Here's a search through 11 crystals of space group I4/mmm for a transverse speed of sound of 2.527 km/s (tolerance 0.100 km/s). Each transverse speed of sound is a SevenNet-0 calculation in SevenNet 0.13.0, done one candidate at a time. Known mean atomic mass for all candidates:

```json
[
  {"candidate": "CaLaBi", "mean atomic mass (u)": 129.3},
  {"candidate": "Mg6ZnO7", "mean atomic mass (u)": 23.1},
  {"candidate": "Mg6CdO7", "mean atomic mass (u)": 26.4},
  {"candidate": "Ta3Cu2", "mean atomic mass (u)": 134.0},
  {"candidate": "Sn4PbTe4Se", "mean atomic mass (u)": 127.1},
  {"candidate": "TiAu8", "mean atomic mass (u)": 180.4},
  {"candidate": "Sc2TeO2", "mean atomic mass (u)": 49.9},
  {"candidate": "HfTi2N3", "mean atomic mass (u)": 52.7},
  {"candidate": "Ca3Ru2O7", "mean atomic mass (u)": 36.2},
  {"candidate": "Mg6HgO7", "mean atomic mass (u)": 32.7},
  {"candidate": "AlNi12Si2Ge", "mean atomic mass (u)": 53.8}
]
```

Earlier results for crystals of space group I4/mmm show that a higher mean atomic mass mostly goes with a lower transverse speed of sound, so that's a useful guide for picking the next candidate.

The first calculation is for Mg6CdO7. It gives 4.244 km/s.

Since the result is above the target, I picked a crystal with a higher mean atomic mass, CaLaBi with 129.3 u, and got 1.402 km/s.

The value falls short, so the search moves to a lower mean atomic mass. AlNi12Si2Ge, with 53.8 u, comes out at 2.543 km/s.

This crystal fits 2.527 km/s, which means the search is over after three runs.